## Films that contain oxygen: screening by electron affinity

The aim is to find which of 11 films that contain oxygen has an electron affinity of 3.4 eV, within 0.2 eV. The electron affinity is calculated for one candidate at a time with LDA in VASP 6.6.1.

Earlier calculations give the following values of band gap for the candidates.

```
candidate      crystal structure                   film  band gap (eV)
ScInO3(0001)                 R-3                 18.9 Å          3.042
ZrHfO4(010)                   Pc                 15.0 Å          3.509
CeO2(100)               I4_1/amd                  6.4 Å          1.643
La2YScO6(010)                 Cm                  3.7 Å          3.138
SnSiO4(010)                 Cmmm                  9.6 Å          1.417
Ti3S2O4(001)                   –  9 Å, S at the surface          0.464
Ga2O3(001)                  C2/m                  5.6 Å          1.531
Al2O3(100)                  C2/m                 11.4 Å          4.515
Li2HfO3(100)                C2/m                  4.7 Å          4.062
Zr2TeSO2(100)               P2_1                  5.8 Å          0.913
V2O5(010)                   Pmmn                 17.4 Å          0.469
```

Previous results for films that contain oxygen show band gap and electron affinity varying in opposite directions in most cases, those with a larger band gap having a smaller electron affinity. This was used to direct the search. Starting with La2YScO6(010), the calculated value is 1.7 eV. The value falls short of the target. The next candidate therefore has a smaller band gap: CeO2(100), at 1.643 eV, which gives 3.7 eV. To lower the result, a candidate with a larger band gap is selected: ScInO3(0001) (3.042 eV), giving 3.5 eV. This crystal is therefore the one sought.